Sought is a crystal among 13 crystals that contain hafnium whose formation energy lies within 0.10 eV/atom of -3.16 eV/atom. Calculations use PBEsol in VASP, one candidate after another.

Given data: the mean nearest-neighbour distance of every candidate, taken from earlier calculations.

| candidate | mean nearest-neighbour distance (Å) |
|---|---|
| Hf4Hg3SnO12 (Im-3) | 2.1478 |
| HfCrCuSe4 (P2/m) | 2.5333 |
| SrCaHfTiO6 (I-4) | 2.0763 |
| HfSnO4 (Pmma) | 1.9709 |
| HfAl2 (P6/mmm) | 2.6930 |
| Zr3HfS8 (Cmmm) | 2.6178 |
| BaSrZrHfO6 (Cm) | 2.1805 |
| MgHfB4 (Pmmm) | 2.0174 |
| Hf5Ti3N8 (C2/m) | 2.1836 |
| ZrHfGe2O8 (P-4m2) | 1.9298 |
| ScHfV2Al4Sb4 (C222) | 2.7599 |
| HfNi3PtSi (P3m1) | 2.4074 |
| LiLaHfTiO6 (F-43m) | 2.1096 |

Since earlier results for crystals that contain hafnium mostly pair a larger mean nearest-neighbour distance with a higher formation energy, this trend directs the search.

Candidate one, ScHfV2Al4Sb4, has a formation energy of -0.20 eV/atom. The result lies above the target, so SrCaHfTiO6, whose mean nearest-neighbour distance is smaller at 2.0763 Å, is tried. It gives -3.37 eV/atom. Drawing a straight line through the last two results gives a mean nearest-neighbour distance of about 2.1216 Å for the target. Next, then, is LiLaHfTiO6 (2.1096 Å), with -3.16 eV/atom. Result: LiLaHfTiO6 has the sought value, -3.16 eV/atom, found after three runs.